This search looks for the pressure that brings the maximum zone-centre phonon frequency without LO shift of H2C5S2BrN2 (P2_1/c) to 3169 cm⁻¹ within 3 cm⁻¹, using the unnamed plane-wave code with rVV10. The settings available for a run are 0, 1, 2, 3 and 4 GPa, and nothing in between.

To begin, we calculate at 4 GPa. The result is 3195 cm⁻¹. With the first run at the end of the range already too high, every remaining candidate lies on one side. The workflow picks 3 GPa and obtains 3184 cm⁻¹. A linear estimate from the last two runs suggests 1.6 GPa. The nearest setting on offer is 2 GPa, and it gives 3170 cm⁻¹. That is close enough to 3169 cm⁻¹, and the search ends after three runs.